# Matching a wanted elastic constant C13 within crystals that contain germanium

We search 10 crystals that contain germanium for an elastic constant C13 of 131.5 GPa, within 4.0 GPa, calculating one candidate at a time with PBEsol in VASP 6.6.1.

Previous calculations supply the following values of mean nearest-neighbour distance:

| candidate | structure | mean nearest-neighbour distance (Å) |
|---|---|---|
| GeSn2C | P-4m2 | 2.3506 |
| CaGe2 | CdI2 type | 2.6884 |
| Si4GeC5 | I-4 | 1.8945 |
| HfNbGe2 | P4/mmm | 2.6383 |
| GePbSeS | R3m | 2.7798 |
| GeO2 | rutile | 1.8855 |
| Cd2SiGeO6 | R3 | 1.8970 |
| Zn2GeO4 | I-42d | 1.8234 |
| ScNbGe2O8 | I-4m2 | 1.8023 |
| Si2Ge | P3m1 | 2.3732 |

Previous work on crystals that contain germanium shows that their mean nearest-neighbour distances and elastic constants C13 mostly move in opposite directions, which guides the selection.

First comes ScNbGe2O8, whose elastic constant C13 is 141.2 GPa. The result is above the target. We turn to GeO2, whose mean nearest-neighbour distance is larger at 1.8855 Å, and obtain 166.8 GPa. The calculation for GeO2 moved away from the target. The mean nearest-neighbour distance is therefore not the only guide, but the search goes on. Since the value exceeds the target, Si2Ge follows, with a larger mean nearest-neighbour distance of 2.3732 Å. It yields 37.3 GPa. The result is below the target. We turn to Si4GeC5, whose mean nearest-neighbour distance is smaller at 1.8945 Å, and obtain 132.4 GPa. With a value this close to the target of 131.5 GPa, this crystal is the answer, found after four runs.